## Finding the strain along [0001] under uniaxial stress that gives Ga5AsP2N2 (R3m) the wanted uniaxial stress

The question is at which strain along [0001] under uniaxial stress the uniaxial stress of Ga5AsP2N2 (R3m) reaches -1.8 GPa, within 0.4 GPa. I answer it with PET-MAD-S 1.6 calculations in UPET 0.3.1. For this check, calculations are possible at -2, -1, +1 and +2 % only, and I cannot add intermediate settings.

A first calculation at -2 % yields -4.1 GPa.

It is known that more stretching needs more tensile stress. The value I have is too low, so I stepped to -1 % on the appropriate side and obtained -2.0 GPa. That is within tolerance, so I stopped there.